In-plane stress of W4TeSe7 (Pm) tuned by biaxial strain in the (001) plane

Calculations with r2SCAN+D3(BJ) in VASP 6.6.1 were used to find the biaxial strain in the (001) plane that brought the in-plane stress of W4TeSe7 (Pm) to -2.097 GPa, within 0.400 GPa. Settings available for the runs: -1.6, -0.8, +0.8 and +1.6 %. Nothing in between could be run.

First run at +0.8 %: 1.767 GPa. The value so far was too high. Since more stretching needs more tensile stress, the next run used -1.6 %, on the side this pointed to, and gave -3.859 GPa. The last two results, joined by a straight line, put the target near -0.85 %. The next run was at -0.8 %, the closest available, and gave -1.874 GPa. That met the target within the tolerance. The search was closed after three runs.

All runs described above are listed below in the order they were made.

```
strain (%)  in-plane stress (GPa)
0.8                         1.767
-1.6                       -3.859
-0.8                       -1.874
```